### Locating the biaxial strain in the (100) plane at which Ti2TaNbB8 (Pmmm) reaches the wanted volume per atom

At which biaxial strain in the (100) plane does the volume per atom of Ti2TaNbB8 (Pmmm) come to 9.16 Å³, within 0.03 Å³? We answer this with PET-OMat-S runs in UPET 0.3.1. The setup allows runs at -1.5, 0, +1.5 and +3 % and at no other settings.

At -1.5 % the calculation returns 8.70 Å³. The value so far is too low. Since stretching a crystal usually gives it more volume, the next run moves to +1.5 %, which gives 9.14 Å³. The result falls within the tolerance, and the search ends.